This section searches for the pressure that gives InTe (rock salt) a density of 6.687 g/cm³, with a tolerance of 0.060 g/cm³. All runs use PW91, as implemented in Quantum ESPRESSO. Calculations are available only at 0, 2, 4, 6 and 8 GPa.

The first run, at 0 GPa, gives 6.515 g/cm³. The value so far is too low. Since pressure raises the density, the next setting is 4 GPa, which gives 7.059 g/cm³. A straight line through the last two runs reaches the target at about 1.3 GPa. The nearest available setting is 2 GPa, which gives 6.809 g/cm³. The search ends without a match. Settings 0 GPa and 2 GPa are neighbours and bracket 6.687 g/cm³, yet both results fall outside the tolerance. The nearest result is 6.809 g/cm³, from 2 GPa, and a straight line between the two gives the target at roughly 1.2 GPa.

The complete sequence of runs described above is given in the following table.

| pressure (GPa) | density (g/cm³) |
|---|---|
| 0 | 6.515 |
| 4 | 7.059 |
| 2 | 6.809 |